The search covers 12 crystals that contain zinc for a band gap of 0.59 eV, within 0.10 eV. Each candidate is run separately with r2SCAN in VASP. Relaxation of the structures was done earlier with PBE, not with the method used here.

Already known for all candidates is the mean atomic mass:

| candidate | structure | mean atomic mass (u) |
|---|---|---|
| ZnS | wurtzite | 49 |
| ZnGaHgBi2 | P2/m | 151 |
| Mg2ZnSiO5 | Cmme | 25 |
| ZnAlInO4 | R3m | 39 |
| ZnPbTeS | Pmmn | 108 |
| HfZnF6 | Fm-3m | 45 |
| Mg4ZnO5 | I4/mmm | 24 |
| LaZn | CsCl type | 102 |
| Zn2SeS | P-4m2 | 60 |
| Zn2PCl | P-4m2 | 49 |
| ZnInNiP | P3m1 | 67 |
| ZnSnO2 | P3m1 | 54 |

Earlier results for crystals that contain zinc show that a higher mean atomic mass mostly goes with a smaller band gap, which guides the choice.

Starting with LaZn, the calculated band gap is 0.00 eV.

To go up, the next choice is ZnInNiP, whose mean atomic mass of 67 u is lower. It gives 0.00 eV.

The result is too low. Next comes ZnSnO2, whose mean atomic mass is lower (54 u). It gives 0.69 eV.

With this result the search has found its crystal, after three runs.